Among 12 films that contain chlorine, I look for one with an ionisation energy of 6.416 eV, within 0.050 eV, calculating one candidate at a time with r2SCAN in VASP. We already have the band gap for every candidate from earlier calculations. They are:

```
candidate         crystal structure    film  band gap (eV)
LaClO(101)                   P4/nmm  14.2 Å            4.5
YTeCl(11-20)                 P6_3mc   4.2 Å            2.3
CsGeBr2Cl(010)                   Cm  16.0 Å            2.6
SrCl2(110)                 fluorite  22.0 Å            5.4
KCl(110)                  rock salt  13.3 Å            5.1
Cd2PCl(11-20)                  P3m1   4.3 Å            2.2
Rb2CuBr2Cl2(001)               Cmce   3.6 Å            1.2
TlCl(001)                 rock salt   9.5 Å            3.1
Na3BrCl2(110)                I4/mmm  11.4 Å            5.5
Mg2PCl(11-20)                 P-6m2  13.4 Å            2.0
LiCl(110)                 rock salt  10.7 Å            6.0
Rb2TeCl6(111)                 Fm-3m  18.3 Å            2.8
```

The choice follows a trend from earlier results for films that contain chlorine: a larger band gap mostly comes with a higher ionisation energy. The first candidate is KCl(110), with an ionisation energy of 6.071 eV. The value is too low. Next is LiCl(110), with a larger band gap of 6.0 eV, and it gives 7.043 eV. The linear estimate from the last two results points to a band gap of about 5.4 eV. SrCl2(110) is nearest among those left, with 5.4 eV, and comes out at 6.460 eV. That is within the tolerance, so this is the crystal the search was for.